This search aimed to find, among 10 crystals that contain aluminium, one whose minimum direct gap came within 0.08 eV of 0.73 eV. Each candidate was calculated in turn with r2SCAN using VASP. Earlier calculations had provided the formation energy for every candidate. These values are given in the following table.

\begin{tabular}{lr}
\hline
candidate & formation energy (eV/atom) \\
\hline
AlIn2As3 (Imm2) & -0.467 \\
AlAgO2 (Pna2\_1) & -2.147 \\
Sc5AlN6 (R32) & -1.952 \\
AlGa5N6 (P31m) & -0.847 \\
AlIn7N8 (Cm) & -0.291 \\
ScAl2GaN4 (P4/mmm) & -1.241 \\
Al4SbAs2P (Pmm2) & -0.535 \\
AlCuF4 (P-43m) & -2.752 \\
K2NaAlF6 (Fm-3m) & -3.499 \\
Al5InSb4As2 (P3m1) & -0.327 \\
\hline
\end{tabular}

Among crystals that contain aluminium, earlier results had shown that a higher formation energy was mostly accompanied by a smaller minimum direct gap. I used this to choose the next candidate.

1. The first candidate was Al4SbAs2P, whose minimum direct gap came out as 1.08 eV.
2. To bring the value down, the search moved to a higher formation energy: Al5InSb4As2, with -0.327 eV/atom, gave 0.70 eV.

This was the crystal that had been sought, and the search ended there.